### Finding a crystal with a given Sommerfeld coefficient among crystals that contain nickel

Which of 12 crystals that contain nickel has a Sommerfeld coefficient of 12.810 mJ/(K²·mol of atoms), to within 0.600 mJ/(K²·mol of atoms)? Calculations with PBEsol+DMFT in w2dynamics, one candidate at a time, answer this. Structures were not relaxed in these runs but taken from a prior relaxation with PBEsol. The calculations assume a paramagnet at 600 K. Earlier calculations provide the quasiparticle mass enhancement for every candidate, shown here.

```
candidate          mass enhancement
CoNiPt4 (P4/mmm)               2.08
Ni3Ag4Ir (R3m)                 2.41
Co4Ni (C2/m)                   2.11
FeNiSb (P-62m)                 3.99
NiH3 (R-3c)                    1.15
Co7Ni (Fm-3m)                  2.17
SrNiWAs2 (I-4m2)               1.06
NiBr3 (R-3c)                   1.34
NiPt (P4/mmm)                  1.60
Co2NiPt (P4/mmm)               2.88
Ni2Ir7 (P-31m)                 1.16
CoNi2 (CdI2 type)              2.29
```

The choice is guided by earlier results for crystals that contain nickel, in which candidates with a larger quasiparticle mass enhancement mostly have a larger Sommerfeld coefficient. The search begins with Co2NiPt, giving 25.090 mJ/(K²·mol of atoms). Since the value is too high, a crystal with a smaller quasiparticle mass enhancement comes next. That is NiBr3, at 1.34, and it yields 2.444 mJ/(K²·mol of atoms). From a straight line through the last two results, the quasiparticle mass enhancement we want is about 2.04. The nearest remaining candidate is CoNiPt4 (2.08), giving 11.407 mJ/(K²·mol of atoms). The linear estimate from the last two results is a quasiparticle mass enhancement of about 2.20. The closest remaining candidate is Co7Ni, at 2.17, which gives 13.668 mJ/(K²·mol of atoms). Too high, then, so we look for a smaller quasiparticle mass enhancement and pick Co4Ni (2.11). The result is 13.015 mJ/(K²·mol of atoms). This is the crystal in question, found after five runs.